## On the strain along [001] under uniaxial stress required for a given band gap of SiGeO4 (I4_1md)

I searched for the strain along [001] under uniaxial stress that gives SiGeO4 (I4_1md) a band gap of 2.83 eV, accepting a deviation of 0.01 eV. All runs used PBEsol with GPAW 26.7.0. Please keep in mind that only 0, +0.75, +1.5 and +2.25 % can be computed. Intermediate settings are not accessible.

At 0 %, the calculation gives 3.00 eV. With the first run at the end of the available range giving a value that is too high, all remaining settings lie on one side of it. Of these, +1.5 % is tried next and gives 2.83 eV. This agrees with 2.83 eV within the tolerance, so no further runs are needed.